Among 13 films with (11-20) faces, a crystal with an ionisation energy of 4.68 eV, within 0.05 eV, is sought. Calculations with PBEsol in GPAW 26.7.0 are carried out for one candidate after another. Relaxation of the crystal structures had been carried out with PBE in advance. Listed below, for each candidate, is the band gap as obtained in earlier calculations.

| candidate | crystal structure | film | band gap (eV) |
|---|---|---|---|
| Ga3Sb2As(11-20) | P3m1 | 4.3 Å | 1.16 |
| Zn4TeSe2S(11-20) | P3m1 | 10.2 Å | 1.57 |
| GeSn(11-20) | R-3m | 6.6 Å, H-capped | 0.79 |
| GaInSbP(11-20) | R3m | 8.6 Å | 0.88 |
| GaAlSb2(11-20) | P3m1 | 6.6 Å | 0.47 |
| AlGaCu2O4(11-20) | P-3m1 | 4.4 Å | 0.81 |
| Si3Ge(11-20) | P3m1 | 3.9 Å, H-capped | 2.92 |
| NaYF4(11-20) | R-3m | 7.9 Å | 6.15 |
| AlBPN(11-20) | P3m1 | 9.5 Å | 1.57 |
| Si2GeSn(11-20) | P3m1 | 8.2 Å, H-capped | 1.24 |
| Cd2TeS(11-20) | R3m | 4.4 Å | 2.01 |
| BP(11-20) | wurtzite | 14.4 Å | 0.74 |
| ZnSe(11-20) | wurtzite | 8.1 Å | 2.02 |

For films with (11-20) faces, earlier results indicate that the band gap and the ionisation energy mostly rise together. Candidates were therefore chosen on this basis. The calculation for the first candidate, GaInSbP(11-20), yields 4.74 eV. With the result too high, GeSn(11-20) is taken next, as its band gap of 0.79 eV is smaller. It gives 4.58 eV. The last value lies below the target. Moving to a larger band gap, AlGaCu2O4(11-20) (0.81 eV) is calculated, and 4.71 eV is obtained. The target 4.68 eV is thereby met, so this crystal was taken as the one looked for.